Which of these 15 crystals that contain molybdenum reaches a Fermi velocity of 4.98 ×10⁵ m/s? A miss of up to 0.20 ×10⁵ m/s is allowed. We compute the Fermi velocity of one candidate after another, using r2SCAN in VASP. Before these calculations, each crystal structure had been relaxed with PBEsol. The mean atomic mass is already known for every candidate. It is listed below.

| candidate | structure | mean atomic mass (u) |
|---|---|---|
| TiNbMo2 | Imm2 | 83 |
| TaNbMo2 | P2/m | 116 |
| RhMo | WC type | 99 |
| Al2Mo | I4/mmm | 50 |
| NiMoSi | half-Heusler | 61 |
| NbMoN | P3m1 | 68 |
| WMoN2 | P3m1 | 77 |
| MoAs2 | I4/mmm | 82 |
| CrMoN2 | Pmm2 | 44 |
| MoB | Cmcm | 53 |
| TaMoCN | R3m | 76 |
| ZrMoCN | P3m1 | 53 |
| NbW2Mo | Cmm2 | 139 |
| W2Mo | I4/mmm | 155 |
| AlRhMo | Pmmm | 75 |

Among crystals that contain molybdenum, a higher mean atomic mass mostly goes with a higher Fermi velocity. We use this to choose the next candidate.

1. First up is TaNbMo2, with a result of 6.49 ×10⁵ m/s.
2. Too high. The next candidate should have a lower mean atomic mass. We take TiNbMo2 (83 u), which gives 4.50 ×10⁵ m/s.
3. Drawing a straight line through the last two results suggests a mean atomic mass of about 91 u. Next is RhMo, which comes nearest with 99 u. It returns 5.09 ×10⁵ m/s.

The search ends here. This crystal is the one.